The task is to find out at which biaxial strain in the (001) plane the band gap of Ge4SN4O (Cm) equals 2.75 eV, within 0.01 eV, using calculations with LDA in VASP 6.6.1. One practical point before we go on: calculations can be done only at -3, -2, -1 and 0 %.

We start at 0 % and get 2.67 eV.

Here is what we know so far: the first run used the end of the range, and its value is too low. The remaining settings all lie on one side of it. Trying -1 % next, we get 2.75 eV. This falls within the tolerance, so the search is finished.